Which pressure brings the mean nearest-neighbour distance of VCuCl2F (P2/m) to 2.238 Å, within 0.002 Å? r2SCAN calculations in GPAW are made at several settings to find out. Runs are available only at 0, 1.5, 3, 4.5 and 6 GPa.

At 0 GPa, the first result is 2.250 Å. It is known that pressure usually brings the atoms closer together. The value so far being too high, 3 GPa was chosen next and gave 2.228 Å.

By a straight line through the two latest values, the target lies at about 1.6 GPa. At 1.5 GPa, the nearest setting, the result is 2.239 Å. With 2.239 Å at 1.5 GPa, the target of 2.238 Å is met after three runs.